## Screening crystals of space group C2/m for a target transverse speed of sound

The target was a transverse speed of sound of 3.795 km/s, within 0.090 km/s. The candidates were 13 crystals of space group C2/m. I calculated one at a time, with MACE-MPA-0 in MACE.

These are the volumes per atom from earlier calculations, one per candidate.

| candidate | volume per atom (Å³) |
|---|---|
| Mn4CdO8 | 13.235 |
| Mg4SiGeO8 | 10.354 |
| Ca2TaBiO6 | 14.369 |
| IrRu3O8 | 10.997 |
| CoCu5 | 11.828 |
| HgPd2Pt | 16.704 |
| Zr2HfWS8 | 21.975 |
| Mg6Si2SO | 18.720 |
| Sc2Ga2SiO8 | 11.877 |
| Ti2Co3PtIr2 | 13.500 |
| Ba2SrCa15 | 45.117 |
| CoNi2Pt | 12.322 |
| In4SiO8 | 13.644 |

Among crystals of space group C2/m, a larger volume per atom mostly goes with a lower transverse speed of sound. That guides the choice here.

I started with Sc2Ga2SiO8, which gave 4.155 km/s.

The value was too high, so the next candidate needed a larger volume per atom. HgPd2Pt has 16.704 Å³. Its result was 1.653 km/s.

From the last two results, a linear estimate suggests a volume per atom of about 12.572 Å³. So I ran CoNi2Pt, whose volume per atom of 12.322 Å³ is closest. That gave 2.813 km/s.

I stopped the search after three runs. We were aiming at 3.795 km/s, and the crystal did not turn up. From the results and the search rule, its volume per atom should be between 11.877 Å³ and 12.322 Å³. There is no untried candidate in that range. The nearest result was for Sc2Ga2SiO8, at 4.155 km/s.